The target is a volume per atom of 7.8 Å³, within 0.8 Å³, among 14 crystals of two elements. We evaluate the candidates singly with r2SCAN+D3(BJ)-ATM in the unnamed code. Each candidate comes with a known mean atomic mass, listed below.

```
candidate     structure  mean atomic mass (u)
Al2Cu              Cmcm                  39.2
BP                 R-3m                  20.9
In2O3              Pbcn                  55.5
TiCu             P4/nmm                  55.7
Li2O       antifluorite                  10.0
CaCl2              R-3m                  37.0
NbCl5            P2_1/c                  45.0
GaP         zinc blende                  50.3
Ag2S3              Fdd2                  62.4
InAs        zinc blende                  94.9
Y2O3               R-3c                  45.2
LiF           rock salt                  13.0
PtRh2              Immm                 133.6
ZnO           rock salt                  40.7
```

Earlier results for crystals of two elements show that those with a higher mean atomic mass mostly have a larger volume per atom. This guides the choice of candidates. Our first calculation, on CaCl2, returns 27.5 Å³. Too high. The next candidate, LiF, has a lower mean atomic mass (13.0 u) and yields 7.8 Å³. This crystal meets 7.8 Å³, and the search concludes.